We want the share of Ge replaced by Sb at which GeSn (wurtzite) has a lattice parameter c of 7.1396 Å, give or take 0.0060 Å. The runs below use MACE-MPA-0 in MACE 0.3.16. The choice is limited to 0, 5.56, 12.5 and 25 %, so any answer has to be one of those.

The run at 25 % is the starting point, and it yields 7.2833 Å. Too high on the first try, and that try was already at one end of the range. So the remaining candidates all lie on one side, and the next run uses 5.56 %, giving 7.1274 Å. With the target bracketed by 5.56 % and 25 %, the next step is 12.5 %, which gives 7.1433 Å. That meets the target within the tolerance, and the search ends here.

To keep things easy to follow, all runs are collected below in the order they were done.

```
share replaced (%)   c (Å)
25                  7.2833
5.56                7.1274
12.5                7.1433
```